Sought is the strain along [0001] under uniaxial stress at which Sc2Al2InN5 (R-3m) has a volume per atom of 10.79 Å³, within 0.01 Å³. Calculations with MACE-MPA-0 in MACE are used. Results can be obtained at -1, 0, +1 and +2 % and at no intermediate or additional settings.

Starting at 0 %, the result is 10.65 Å³. It is known that stretching a crystal usually gives it more volume. With the current value too low, +1 % was therefore chosen next, and 10.72 Å³ was obtained. A linear estimate from the last two runs puts the target near +2.0 %. At +2 %, the closest setting available, 10.79 Å³ is obtained. Since the target is reached within the tolerance, the search is complete.